Which of the films with (010) faces has the wanted electron affinity

Among 12 films with (010) faces, we looked for one with an electron affinity of 4.146 eV, within 0.100 eV. The electron affinity was calculated with r2SCAN in GPAW 26.7.0, candidate by candidate. Earlier work had computed the band gap for all candidates. The values follow.

```
candidate        crystal structure    film  band gap (eV)
Pb5Se2S3(010)                 Immm  12.2 Å          1.528
CaC2(010)                     C2/c   6.1 Å          2.208
MgCd2Te2Se(010)                 Cm   6.7 Å          2.271
In3SbP2(010)                  Imm2  19.3 Å          0.633
CsO(010)                      Immm  12.7 Å          1.641
CsCN(010)                     Amm2   8.6 Å          5.002
SrSO3(010)                  P2_1/m   5.3 Å          4.723
Ge2SiN4(010)                P2_1/m   4.5 Å          0.831
Al5GaSb6(010)                   Cm  19.8 Å          0.952
Cu2SnS3(010)                    Cc  11.6 Å          0.304
LiInSe2(010)                Pna2_1   4.2 Å          2.683
Sc4AlN5(010)                  Immm   4.4 Å          1.222
```

We relied on a trend seen in films with (010) faces. Where the band gap was larger, the electron affinity was mostly smaller. The next candidate was picked on that basis.

The first candidate was Sc4AlN5(010). Its electron affinity came out as 2.416 eV. The value fell short, so we moved to a smaller band gap. Cu2SnS3(010), at 0.304 eV, gave 4.695 eV. Fitting a straight line to the last two results gave a band gap of about 0.525 eV. The next run was on In3SbP2(010), with 0.633 eV. The value was 4.143 eV. With 4.143 eV, In3SbP2(010) was close enough to 4.146 eV. The search used three runs.